The task is to find the pressure at which Li3Sb (P6_3/mmc) has a mean nearest-neighbour distance of 2.58 Å, within 0.01 Å. The runs use MACE-MPA-0 in MACE. Runs can be made only at 0, 1.5, 3 and 4.5 GPa. Settings in between cannot be run.

A first calculation at 1.5 GPa yields 2.65 Å. Because pressure usually brings the atoms closer together and the current value is too high, the next setting to try is 3 GPa. This yields 2.61 Å. A straight line through the last two runs reaches the target at about 4.1 GPa. The nearest available setting is 4.5 GPa. It gives 2.58 Å. The tolerance is met. The search stops here.